Tuning the transverse strain of SrC2 (I4/mmm) by varying the strain along [110] under uniaxial stress

Runs with PET-OMAD-S in UPET were used to locate the strain along [110] under uniaxial stress at which the transverse strain of SrC2 (I4/mmm) equals 0.398 % to within 0.040 %. We can run the calculations at -3, -1.5, +1.5 and +3 % and at no other setting.

A first calculation at +1.5 % returns -0.213 %. So far the value is too low. The next setting follows from the fact that a crystal that is stretched in one direction usually shrinks across it, which points to -3 %. Its result is 0.406 %. That meets the target within the tolerance, and the search ends there.